The task is to find, among 13 crystals of space group P4/mmm, the one with a Debye temperature of 471.18 K within 10.00 K. Calculations with SevenNet-0 in SevenNet treat the candidates one by one.

The following table gives the mean nearest-neighbour distance of each candidate from earlier calculations.

\begin{tabular}{lr}
\hline
candidate & mean nearest-neighbour distance (Å) \\
\hline
KLaHf2O6 & 2.221 \\
TiTaC2 & 2.195 \\
Ta5RuW4 & 2.795 \\
KYHf2O6 & 2.204 \\
SrSnSO2 & 2.339 \\
Al2CoRu & 2.526 \\
Fe3Co2Pt & 2.509 \\
NbCo2Pt & 2.658 \\
K2TaNbO6 & 2.186 \\
TaRhIr2 & 2.744 \\
Ba2ZrRuO6 & 2.223 \\
Ni2W3 & 2.653 \\
HfTiCN & 2.217 \\
\hline
\end{tabular}

Among crystals of space group P4/mmm, a larger mean nearest-neighbour distance mostly goes with a lower Debye temperature, according to earlier results. The search uses this to choose candidates.

1. NbCo2Pt comes first and gives 288.85 K.
2. That is too low, so the next candidate has a smaller mean nearest-neighbour distance: SrSnSO2, with a mean nearest-neighbour distance of 2.339 Å. It gives 428.23 K.
3. A straight line through the last two results puts the target at a mean nearest-neighbour distance of about 2.241 Å. Among the remaining candidates, Ba2ZrRuO6 comes nearest (2.223 Å) and gives 458.14 K.
4. Since the value lies below the target, the search picks TiTaC2, whose mean nearest-neighbour distance of 2.195 Å is smaller. It gives 555.81 K.
5. The result exceeds the target. The search moves to a larger mean nearest-neighbour distance and takes HfTiCN (2.217 Å), which gives 582.06 K.
6. The step to HfTiCN goes the wrong way despite the rule of thumb. The mean nearest-neighbour distance guides the search only roughly. Since the value lies above the target, the search picks KLaHf2O6, whose mean nearest-neighbour distance of 2.221 Å is larger. It gives 471.13 K.

This matches the target of 471.18 K, and the search ends after six runs.